I am searching 13 crystals that contain scandium for a band gap of 2.232 eV, within 0.200 eV, calculating one candidate at a time with PBEsol in VASP. Listing the formation energy of each candidate, taken from calculations done before:

| candidate | structure | formation energy (eV/atom) |
|---|---|---|
| Sc2O3 | P-3m1 | -3.55 |
| ScAgO2 | P3m1 | -1.95 |
| Sc4GaInN6 | Pmmm | -1.34 |
| ScGaP2 | R-3m | -0.62 |
| LaSc3S6 | Imm2 | -1.91 |
| ScTaP2 | P-6m2 | -1.08 |
| ScAl2GaO6 | I-42m | -2.67 |
| Sc7V | P-6m2 | 0.13 |
| La2YScBe4O10 | P1 | -3.18 |
| NaScHf2O6 | Pmm2 | -3.18 |
| La3YSc4O12 | Pm | -3.64 |
| MgScTe2I | P2/m | -0.86 |
| ScCuSO | R3m | -1.78 |

I go by a trend among crystals that contain scandium: a higher formation energy usually comes with a smaller band gap. The first candidate is LaSc3S6, and its band gap comes out as 0.921 eV. That falls short, so I went to a lower formation energy with ScAl2GaO6 (-2.67 eV/atom): 2.184 eV. That matches 2.232 eV within tolerance, so I have my crystal.